How the share of W replaced by Mo must be set to reach the wanted lattice parameter c in WS3 (P4/ncc)

Which share of W replaced by Mo gives WS3 (P4/ncc) a lattice parameter c of 11.277 Å, within 0.004 Å? Runs with rev-vdW-DF2 in VASP settle this. Only 0, 25, 50, 75 and 100 % may be used as settings for the runs.

Starting at 25 %, the calculation gives 11.316 Å. Too high, but the direction cannot be judged from one point. A second run at 0 % gives 11.333 Å. Linearly, the target would lie at about 82 %. The closest setting available is 75 %. It gives 11.278 Å. This is within the tolerance of the target, so the search ends here.